We look among 14 crystals of space group Cmmm for one with a Young's modulus of 200.97 GPa, within 10.00 GPa. The Young's modulus is calculated for one candidate at a time, with PET-OMAD-S in UPET.

Earlier calculations provide the following values of volume per atom.

```
candidate  volume per atom (Å³)
HfTiN                      13.5
Sc7AlN8                    10.8
Sc7GaN8                    10.9
W2Si3Ge                    13.8
K6BrCl5                    26.8
Ta3Nb                      17.6
LuYOs4Si4                  16.2
TaWGe4                     15.4
ScWO4                      11.5
CaZrPd2Pb                  20.6
Si3SnO8                     8.9
Al3Pt5                     14.4
VW3                        15.1
Sc7InN8                    11.3
```

Earlier results for crystals of space group Cmmm show that a larger volume per atom mostly goes with a lower Young's modulus. This guides the choice. The first candidate is TaWGe4. Its Young's modulus comes out at 289.22 GPa. Since the value is too high, we try Ta3Nb. Its volume per atom of 17.6 Å³ is larger. The result is 66.55 GPa. The last two results suggest, by a linear estimate, a volume per atom of about 16.3 Å³. LuYOs4Si4 is closest among those left, at 16.2 Å³. It yields 196.88 GPa. This crystal is the one sought, and the search stops.